We searched for the share of Ge replaced by Sn that gave SiGe (Cm) a lattice parameter b of 3.963 Å, within 0.020 Å. The calculations used PET-OMat-S in UPET 0.3.1. We could run the calculations at 0, 33.3, 66.7, 83.3 and 100 % and at no other settings.

We started at 66.7 %. The result was 4.178 Å. That was too high. One run did not show which way to go, so we tried 33.3 %. It gave 4.064 Å.

The linear estimate from the last two runs was about 4 %. The nearest setting we could use was 0 %. There the value was 3.963 Å. The target was 3.963 Å, and this result fell within the tolerance. The search ended.

The table below lists all runs in the order they were made.

```
share replaced (%)	b (Å)
66.7	4.178
33.3	4.064
0	3.963
```